Biaxial strain in the (100) plane and the minimum direct gap of Si9Ge3N16 (P1)

The aim was to find the biaxial strain in the (100) plane at which the minimum direct gap of Si9Ge3N16 (P1) reached 4.10 eV, within 0.02 eV. Each run was a PBE calculation in the unnamed plane-wave code. Runs were possible only at -1.5, -1, -0.5 and 0 %.

At 0 %, the first result was 3.79 eV. The value from the first run, made at the edge of the available settings, was too low. This left settings on one side only. -0.5 % came next and gave 3.91 eV.

The straight line through the two latest points met the target at about -1.29 %. At -1.5 %, the nearest available setting, the result was 4.10 eV. This met the target within the tolerance. In all, three runs were made.

The runs described above are collected in the table below, in the order in which they were performed.

```
strain (%)  minimum direct gap (eV)
0                              3.79
-0.5                           3.91
-1.5                           4.10
```